We search 11 crystals that contain silicon for a Fermi velocity of 4.958 ×10⁵ m/s, within 0.100 ×10⁵ m/s, using LDA calculations in CP2K 2026.2, one candidate after another. Before these calculations, the structures had been relaxed with another method, PBE. For every candidate, the mean atomic mass is already available:

```
candidate,mean atomic mass (u)
VGaSiC (P3m1),40.19
Si2GeC (P3m1),35.20
Ca2AgSi (Amm2),54.03
FeSi (P6_3/mmc),41.97
La2CuSi (P4/mmm),92.36
MnAlNiSi (F-43m),42.17
SiC (rock salt),20.05
CdSiAs2 (R3m),72.58
CaSi2 (CdI2 type),32.08
Si3C (P3m1),24.07
Cr2SiP (P-6m2),40.76
```

To pick the next candidate, we use a trend seen in earlier results for crystals that contain silicon: a higher mean atomic mass mostly comes with a lower Fermi velocity. The search begins with Cr2SiP, whose Fermi velocity is 2.719 ×10⁵ m/s. Since the result is too low, we pick a crystal with a lower mean atomic mass, namely SiC (20.05 u), and get 4.996 ×10⁵ m/s. Since the result lies within the tolerance, the search is over and this crystal is the one sought.